Calculations with PBEsol in VASP are used to search 12 germanium-doped crystals that contain nitrogen for a substitution energy of -1.0 eV, within 0.2 eV. One candidate is calculated at a time.

For each candidate, the change in volume per atom is already known from previous calculations and is listed below.

| candidate | crystal structure | defect | change in volume (%) |
|---|---|---|---|
| Al2GaInN4 | Pm | Ge-doped, cell of 32 atoms | 0.7 |
| AlGa3In2N6 | Cm | Ge-doped, cell of 36 atoms | -1.1 |
| ScInN2 | R-3m | Ge-doped, +1.2% biaxial strain in the (0001) plane, cell of 28 atoms | 2.8 |
| Al3B5N8 | Cm | Ge-doped, cell of 32 atoms | 0.5 |
| Al3Ga2InN6 | P3m1 | Ge-doped, cell of 36 atoms | 0.8 |
| Si2N2O | Cmc2_1 | Ge-doped, cell of 30 atoms | 1.2 |
| SiN2 | Pa-3 | Ge-doped, cell of 24 atoms | 2.0 |
| ZnN2O6 | Pa-3 | Ge-doped, cell of 36 atoms | 4.4 |
| Hf2TiCN2 | P3m1 | Ge-doped, cell of 24 atoms | 5.0 |
| Mg2SiSnN4 | I-4 | Ge-doped, cell of 32 atoms | -2.2 |
| AlGa2In3N6 | P3m1 | Ge-doped, cell of 36 atoms | -1.7 |
| Sc2Al3InN6 | P31m | Ge-doped, cell of 36 atoms | 4.4 |

Within germanium-doped crystals that contain nitrogen, earlier results show a higher substitution energy for most of those with a larger change in volume per atom. This serves as a guide in choosing among the candidates. The first candidate is Ge-doped Al3B5N8, whose substitution energy comes out as 4.0 eV. Since the result exceeds the target, the next candidate should have a smaller change in volume per atom. This is Ge-doped Mg2SiSnN4 (-2.2 %), which gives -0.9 eV. This is the crystal that was sought, and the search ends.